The pressure at which Li4ZnCd3As4 (P-43m) reaches a desired lattice parameter a

To find where the lattice parameter a of Li4ZnCd3As4 (P-43m) comes to 6.10 Å, within 0.01 Å, we vary the pressure and calculate each setting with PBE+D3 in CP2K. Each candidate setting must come from this list: 0, 2, 4 and 6 GPa.

At 0 GPa, the calculation returns 6.18 Å. So far the result is too high, and physics points the way: pressure usually shortens the lattice parameters. The search therefore tries 4 GPa and obtains 6.04 Å. A linear estimate from the last two results points to about 2.3 GPa. We run the closest setting, 2 GPa, and get 6.10 Å. This result lies close enough to the target of 6.10 Å, and the search ends after three runs.